This workflow searches 11 crystals of two elements for a density of 7.817 g/cm³, accepting results within 0.300 g/cm³. Each candidate is calculated in turn with r2SCAN+SOC in the unnamed code.

The candidates, with their known values of mean atomic mass, are as follows.

| candidate | mean atomic mass (u) |
|---|---|
| RuMo (WC type) | 98.51 |
| Ta3In (P4/mmm) | 164.42 |
| TaSi2 (P6_222) | 79.04 |
| TaPt4 (I4/m) | 192.25 |
| Nb3W (Fm-3m) | 115.64 |
| TiPd3 (Cu3Au type) | 91.78 |
| AgAu (Pmmn) | 152.42 |
| CuAg3 (Cu3Au type) | 96.79 |
| NbCu (NiAs type) | 78.23 |
| GeC (zinc blende) | 42.32 |
| NbMo (Cmmm) | 94.43 |

Earlier results for crystals of two elements show that those with a higher mean atomic mass mostly have a higher density, and this guides the choice of the next candidate. The first candidate is CuAg3, with a calculated density of 10.135 g/cm³. As the value exceeds the target, a crystal with a lower mean atomic mass is chosen next. This is NbCu, at 78.23 u, and the result is 7.961 g/cm³. This crystal meets the target of 7.817 g/cm³, which concludes the search after two runs.